Calculations with WC in Quantum ESPRESSO are used to identify which of 9 crystals that contain indium has an effective hole mass of 0.24 mₑ, within 0.01 mₑ. The candidates are treated one at a time. The table below gives, for each candidate, the band gap from earlier calculations.

\begin{tabular}{lrr}
\hline
candidate & structure & band gap (eV) \\
\hline
InAlSb2 & P3m1 & 0.4 \\
InAgI2 & I4/mcm & 0.4 \\
AlIn3P4 & P-43m & 1.1 \\
GaInP2 & P3m1 & 0.6 \\
InTlAg2I4 & I422 & 0.7 \\
AlInO3 & R-3 & 2.6 \\
AlInP2 & P-4m2 & 1.5 \\
Al3InP4 & P-43m & 1.6 \\
InP & zinc blende & 0.5 \\
\hline
\end{tabular}

The choice is guided by earlier results for crystals that contain indium, in which those with a larger band gap mostly also have a larger effective hole mass.

1. The search begins with AlIn3P4, which gives 0.21 mₑ.
2. Since the value is too low, a candidate with a larger band gap follows, namely AlInP2 with 1.5 eV. The calculation gives 0.24 mₑ.

The result matches the target of 0.24 mₑ, so this is the crystal that was looked for.